### The pressure at which KFe2S6 (Fd-3m) reaches a target density

At which pressure does the density of KFe2S6 (Fd-3m) come to 3.498 g/cm³, within 0.020 g/cm³? We determine this with MACE-MPA-0 in MACE. Calculations are possible at 0, 2, 4 and 8 GPa and at no intermediate or further settings.

Our first run uses 0 GPa and returns 3.144 g/cm³. The value so far is too low. Since pressure raises the density, the next run moves to 4 GPa, which gives 3.357 g/cm³. A straight line through the two latest results crosses the target near 6.6 GPa. We therefore calculate at 8 GPa, the nearest setting, and get 3.505 g/cm³. The result meets the target within the tolerance, and the search stops after three runs.